We searched 12 crystals of space group P-42m for one with a band gap of 1.78 eV (within 0.08 eV). Candidates were calculated one after another with PBEsol in the unnamed code.

Values of formation energy for all candidates were available from earlier calculations:

| candidate | formation energy (eV/atom) |
|---|---|
| FeCu3Se2S2 | -0.25 |
| Mg3AsP | -0.45 |
| Si14GeSn | 0.04 |
| Al2Ga5InN8 | -0.70 |
| Al2GaInN4 | -0.82 |
| HfGe3O8 | -2.01 |
| Al2HgTe4 | -0.33 |
| Si14SnPb | 0.12 |
| HfTi3O8 | -3.14 |
| CaAl2Te4 | -0.63 |
| Ga2FeS4 | -0.57 |
| Ga7InSe8 | -0.39 |

Earlier results had shown that, for crystals of space group P-42m, the formation energy and band gap mostly move in opposite directions, a higher formation energy going with a smaller band gap. This informed the choice.

The search began with CaAl2Te4. Its band gap was 1.16 eV. Since the result was too low, we chose Al2GaInN4, with a lower formation energy (-0.82 eV/atom). Its result was 1.88 eV. The value was above the target. We moved to a higher formation energy and took Al2Ga5InN8 (-0.70 eV/atom), which gave 1.79 eV. So this was the crystal in question, found after three runs.